## Choice of biaxial strain in the (10-10) plane to reach a specified volume per atom for Li6AsP (P-6m2)

For Li6AsP (P-6m2), the biaxial strain in the (10-10) plane is sought at which the volume per atom equals 16.7 Å³ within 0.1 Å³. The search uses PBE as implemented in GPAW 26.7.0. Calculations can be run only at the following settings: 0, +1.5, +3 and +4.5 %.

At 0 %, the starting point, the result is 15.5 Å³. It is known that stretching a crystal usually gives it more volume. With the present value too low, the search therefore moves to +3 %, which returns 16.3 Å³. A straight line through the last two runs reaches the target at about +4.5 %. The nearest available setting is +4.5 %, which gives 16.8 Å³. The result is within tolerance, which concludes the search.